Calculations with PBEsol in GPAW, made for one candidate at a time, are to find which of 10 crystals of space group R-3m has a minimum direct gap of 2.982 eV, within 0.080 eV. Previous calculations provide the volume per atom for all candidates.

```
candidate    volume per atom (Å³)
Sr2PCl                       29.0
Y4HfTi3O14                   11.8
NaLaSe2                      27.7
RbLaS2                       29.8
LiScF4                       11.0
Ba2PBr                       36.2
RbLuO2                       18.3
CsRbH2                       28.0
Cs4GeSnBr12                  34.4
CsBiTe2                      39.6
```

Since earlier results for crystals of space group R-3m mostly pair a larger volume per atom with a smaller minimum direct gap, the candidates are chosen accordingly.

1. First, Cs4GeSnBr12 is calculated. Its minimum direct gap comes out as 0.972 eV.
2. This is too low, so a crystal with a smaller volume per atom comes next: RbLuO2, with a volume per atom of 18.3 Å³. It gives 0.570 eV.
3. Against the rule of thumb, RbLuO2 moved the value away from the target. The volume per atom alone does not decide the result, and the search continues. Since the value is too low, LiScF4 is chosen next for its smaller volume per atom of 11.0 Å³. It yields 6.060 eV.
4. A linear estimate from the last two results places the target near a volume per atom of 15.1 Å³. The closest remaining candidate is Y4HfTi3O14, at 11.8 Å³, which yields 2.942 eV.

With this result the search is complete after four runs, and this crystal is the one sought.